# Searching crystals that contain zirconium for a target effective electron mass

Target: an effective electron mass of 0.32 mₑ ± 0.07 mₑ, sought among 14 crystals that contain zirconium. Each candidate is a separate PBE calculation in VASP 6.6.1. The crystal structures had been relaxed beforehand with PBEsol, not with the method used for these calculations. Values of band gap from earlier calculations are listed for every candidate below.

```
candidate	band gap (eV)
ZrHf3O8 (Pmm2)	4.47
La4Zr2HfO12 (R-3)	4.14
ZrGeO4 (R-3m)	1.77
BaZrAl2O6 (R32)	3.11
ZrPbSeO2 (P4/mmm)	0.98
Ba3SrZr2Pb2O12 (I4mm)	0.72
Zr5SiN8 (I-4)	1.61
ZrTiO4 (I4_1/a)	3.15
ZrO2 (P4_2/nmc)	4.06
ZrHf2O6 (P-3m1)	3.60
Sr2ZrPbO6 (Pmm2)	1.07
CaZrAl2O6 (P4/mmm)	1.80
SrZrAl2O6 (R32)	3.61
ZrHfPb2O6 (Pmm2)	2.23
```

For crystals that contain zirconium, earlier results link a larger band gap to a larger effective electron mass in most cases, so candidates were chosen with this in mind.

ZrHf3O8 is calculated first and gives 0.86 mₑ.

As the result exceeds the target, the next candidate has a smaller band gap. ZrHf2O6 (3.60 eV) yields 0.97 mₑ.

The result for ZrHf2O6 moved away from the target, against the rule of thumb, so band gap does not decide the matter on its own. The search continues. With the result too high, the next choice is ZrHfPb2O6, which has a smaller band gap (2.23 eV). The calculation gives 0.33 mₑ.

This crystal is therefore the one sought, and the search ends here.